# Finding the pressure that gives K (bcc) a chosen elastic constant C11

The target is an elastic constant C11 of 21.7 GPa for K (bcc), with a tolerance of 1.0 GPa. Runs with PET-OMAD-S in UPET 0.3.1 are made at different values of the pressure until it is met. Runs can be carried out at 0, 2, 4 and 6 GPa, and at no other setting.

The initial run is made at 4 GPa and gives 13.5 GPa. This value is too low. One run does not show which way to move, so a second run is made at 2 GPa. It gives 6.8 GPa. A linear estimate based on the two most recent runs gives about 6.4 GPa. The nearest setting available is 6 GPa, and the result there is 22.1 GPa. This meets the target of 21.7 GPa within the tolerance. Three runs were needed in total.